Using LDA in the unnamed plane-wave code, we calculate the density of states near the Fermi level of one candidate at a time, looking among 11 crystals of space group Amm2 for one that gives 0.412 states/eV per atom within 0.010 states/eV per atom. The following table collects the volume per atom of each candidate from earlier calculations.

| candidate | volume per atom (Å³) |
|---|---|
| TiAl4W | 14.8 |
| Cu3Au3Bi2 | 17.8 |
| V2InCoH6 | 7.3 |
| V6BC3 | 8.9 |
| BaTaNb2O6 | 12.6 |
| YFe2CoH6 | 7.0 |
| Hf2Ta3N5 | 10.8 |
| ScV2CoH6 | 7.0 |
| YTi2CoH6 | 8.2 |
| AlAgTe2 | 25.6 |
| Ti6BC3 | 10.3 |

Earlier results tell us something helpful about crystals of space group Amm2: those with a larger volume per atom mostly have a lower density of states near the Fermi level. We let this guide the search. The first candidate is Ti6BC3, and its density of states near the Fermi level comes out as 0.742 states/eV per atom. We are above the target, so we go to Cu3Au3Bi2, whose volume per atom of 17.8 Å³ is larger. This gives 0.356 states/eV per atom. A linear estimate from the last two results suggests a volume per atom of about 16.7 Å³. Among the crystals still left, TiAl4W is nearest, at 14.8 Å³. Its result is 0.597 states/eV per atom. The search is now finished, and it has not found the crystal we were after. From the rule behind the search and the values computed so far, the volume per atom should fall between 14.8 Å³ and 17.8 Å³. Checking the remaining candidates shows that none of them is in this range. The nearest result came from Cu3Au3Bi2, at 0.356 states/eV per atom.